This page records a search for the biaxial strain in the (100) plane that brings the in-plane stress of W2SeS3 (Cm) to 5.265 GPa (tolerance 0.600 GPa), using PBE+D3(BJ) in GPAW. I have -2, -1, +1 and +2 % to choose from when setting up runs, and nothing in between.

The first run, at -1 %, gives -2.917 GPa.

The result so far is too low. Since more stretching needs more tensile stress, I moved to +1 %, which gives 2.718 GPa.

A straight line through the last two runs reaches the target at about +1.9 %. The nearest setting available is +2 %, which gives 5.253 GPa.

This meets the target of 5.265 GPa within the tolerance, and I stopped after three runs.